We look for the biaxial strain in the (10-10) plane that brings the density of BaSi2 (CdI2 type) to 4.48 g/cm³, within 0.01 g/cm³, using PBEsol calculations in the unnamed code. Only the settings -1.5, -0.75, 0, +0.75 and +1.5 % are available for calculation.

The search opens at 0 % with a result of 4.39 g/cm³. The value so far is too low. Since stretching a crystal usually lowers its density, the next run moves to -0.75 %, which gives 4.44 g/cm³. Drawing a straight line through the two latest points puts the target near -1.35 %. At -1.5 %, the nearest setting we can use, the value is 4.48 g/cm³. This result lies close enough to the target of 4.48 g/cm³, and the search ends after three runs.